Exercise: which of 11 crystals of three elements has a band gap of 5.910 eV, within 0.200 eV? The band gap is calculated with HSE06 in VASP, one candidate at a time. The atomic positions and cells had already been relaxed with r2SCAN. The mean atomic mass is known in advance for each crystal. Here are the values.

```
candidate         structure  mean atomic mass (u)
Ba3NaN             P6_3/mmc                    90
MgZn2Se3              P-3m1                    65
HfGe2N4               I-42d                    54
ScGaO3                 C2/m                    33
Sr3Te2Se              P-6m2                   100
ScIn5N6                P31m                    59
Zr2N2O               I4/mmm                    45
Zr3HfO8                Pmm2                    48
TiWN2                  Pmm2                    65
Pt2PN3                 P2_1                    77
RbHgF3     cubic perovskite                    69
```

Earlier results for crystals of three elements show that those with a higher mean atomic mass mostly have a smaller band gap. We use this to choose the next candidate.

The first candidate is HfGe2N4. Its band gap comes out as 3.786 eV. This is too low. So we pick a crystal with a lower mean atomic mass: ScGaO3, with 33 u. It gives 5.802 eV. This matches the target of 5.910 eV, so this crystal is the answer.